The aim is to find, among 12 crystals that contain cadmium, a crystal whose band gap comes to 0.7 eV within 0.1 eV. The band gap of one candidate at a time is calculated with MS1 in VASP.

Values of the formation energy for all candidates, taken from earlier calculations, appear in the following table.

| candidate | structure | formation energy (eV/atom) |
|---|---|---|
| CdSnP2 | I-42d | -0.09 |
| CdSiP2 | I-42d | -0.22 |
| BeCd3S4 | I-42m | -0.75 |
| Cd2SiGeP4 | I-4 | -0.16 |
| TiCdN2 | I-42d | -0.67 |
| CdCu2SiTe4 | I-42m | -0.16 |
| ZnCd3S4 | I-42m | -0.67 |
| CdSiAs2 | I-42d | -0.12 |
| CdAu2SiTe4 | I-42m | -0.14 |
| Zn2Be3CdTe3Se3 | P31m | -0.57 |
| Cd2SnPbP4 | I-4 | 0.01 |
| Li2CdSiTe4 | I-42m | -0.56 |

The choice of candidates followed a trend seen in earlier results for crystals that contain cadmium, where a higher formation energy mostly comes with a smaller band gap.

1. The search starts with ZnCd3S4, whose band gap comes out at 1.7 eV.
2. That result is too high, so the next candidate is a crystal with a higher formation energy: CdSiP2, whose formation energy is -0.22 eV/atom. It gives 1.8 eV.
3. The result for CdSiP2 moved away from the target, against the rule of thumb, which shows that the formation energy is not all that matters. The search continues from here. Since the value lies above the target, the search moves to a higher formation energy and takes Cd2SnPbP4 (0.01 eV/atom), which yields 0.2 eV.
4. A straight line through the last two results puts the target at a formation energy of about -0.06 eV/atom. Of the candidates left, CdSnP2 comes closest, with -0.09 eV/atom, and gives 0.7 eV.

This crystal is the one that was looked for, and the search stopped here.